For YCoCuP2 (I-4m2), we search for the strain along [001] under uniaxial stress at which the density equals 6.393 g/cm³ within 0.005 g/cm³. All runs use PBE in VASP. The set of possible settings consists of -4.5, -3, -1.5 and 0 % and nothing in between.

At 0 %, the first calculation yields 6.295 g/cm³. The current result is too low. We use the fact that stretching a crystal usually lowers its density and choose -3 % as the next setting. This run gives 6.362 g/cm³. A linear estimate puts the target at about -4.4 %. The closest available setting is -4.5 %, which yields 6.391 g/cm³. This matches the target 6.393 g/cm³ within the tolerance, so no further run is needed. The search uses three runs.